The question is at which pressure the volume per atom of Al3Cu2Ir (Fmm2) reaches 13.384 Å³, within 0.020 Å³. I answer it with PBEsol calculations in VASP 6.6.1. The set of settings I can compute is fixed to 0, 1.5, 3 and 6 GPa, and no other setting can be checked.

Run 1 is at 0 GPa. It gives 13.646 Å³.

So far the value is too high. It is known that pressure lowers the volume per atom. I therefore choose 1.5 GPa as the next setting and obtain 13.515 Å³.

The linear estimate from the last two runs is about 3.0 GPa. The closest setting is 3 GPa. It gives 13.390 Å³.

That meets the target of 13.384 Å³ within the tolerance, and the search ends after three runs.